LDA calculations in CP2K, one candidate at a time, seek a minimum direct gap of 0.8 eV (within 0.1 eV) among 14 crystals that contain gallium. Earlier calculations provide the mean nearest-neighbour distance of every candidate, listed below.

```
candidate,mean nearest-neighbour distance (Å)
Y2ScGaN4 (R-3m),2.2585
Al5GaN6 (P31m),1.8775
InGaZnO4 (Imma),2.0062
GaAs (wurtzite),2.4308
AlGa5As6 (Pm),2.4332
Al2Ga3As3P2 (R3m),2.3868
Al4GaAs5 (R3m),2.4366
ScAl2GaO6 (P-3m1),1.8843
GaAl3N4 (Cm),1.8803
Ga3InP4 (P-4m2),2.3687
GaCuS2 (P6_3/mmc),2.1881
GaS (P-6m2),2.3142
YAl2Ga2InAs6 (Cm),2.4693
YGaN2 (Pmc2_1),2.0066
```

Earlier results for crystals that contain gallium show that a larger mean nearest-neighbour distance mostly goes with a smaller minimum direct gap. This guides the choice among the candidates. Starting with GaAl3N4 gives 3.8 eV. Too high, hence a larger mean nearest-neighbour distance. Al4GaAs5, at 2.4366 Å, gives 1.3 eV. To bring the value down, YAl2Ga2InAs6 with a larger mean nearest-neighbour distance (2.4693 Å) is calculated next: 0.6 eV. Search ended without a match after three runs. From the results and the search rule, the wanted crystal should have a mean nearest-neighbour distance between 2.4366 Å and 2.4693 Å, but no untried candidate falls in that range. Closest result: YAl2Ga2InAs6, at 0.6 eV.